Here the search runs over 13 crystals that contain niobium: the aim is a formation energy of -0.4067 eV/atom, within 0.1000 eV/atom, and each candidate is calculated on its own with SevenNet-l3i5 in SevenNet. For each candidate, the mean nearest-neighbour distance has already been calculated. Those values are as follows.

```
candidate      structure  mean nearest-neighbour distance (Å)
NbAlO4            P2_1/c                                1.897
Zr3NbO8             Pmm2                                2.080
NbVMo               I4mm                                2.687
Ti2Nb3VN6           P3m1                                2.140
Sr4NbAsO8           C2/m                                2.160
Ta2NbVC4           P-6m2                                2.234
Ti3NbO8             P2/m                                1.989
Ba2NbBiO6           I4/m                                2.218
LaScNb2O8             C2                                1.977
NbB2              P6/mmm                                2.020
Sc2TaNbFe2Ru2       Pma2                                2.659
ZrHf2NbN4          I-4m2                                2.232
NbBiO4              Cmmm                                2.067
```

Among crystals that contain niobium, a larger mean nearest-neighbour distance has usually gone hand in hand with a higher formation energy. That pattern steers the search.

The first candidate is ZrHf2NbN4, with a formation energy of -1.5769 eV/atom. The last result is too low. Going to a larger mean nearest-neighbour distance means Sc2TaNbFe2Ru2, with 2.659 Å, and its result is -0.3559 eV/atom. With that result, the search has found its crystal, after two runs.